Thickness of a hydrogen-capped film with (111) faces and the electron affinity of Si (diamond): locating a target value

We want the electron affinity of Si (diamond) to be 3.480 eV, within 0.020 eV. The question is which thickness of a hydrogen-capped film with (111) faces gives this. Calculations with PBE in CP2K 2026.2 answer it. Only the following settings can be computed: 6.3, 9.5, 12.6 and 15.8 Å.

Start with 15.8 Å. The calculation returns 3.633 eV.

Since the first run sits at the end of the range and gives a value that is too high, only one direction is open. We try 9.5 Å. This gives 3.487 eV.

This value is close enough to the target of 3.480 eV. The search stops here.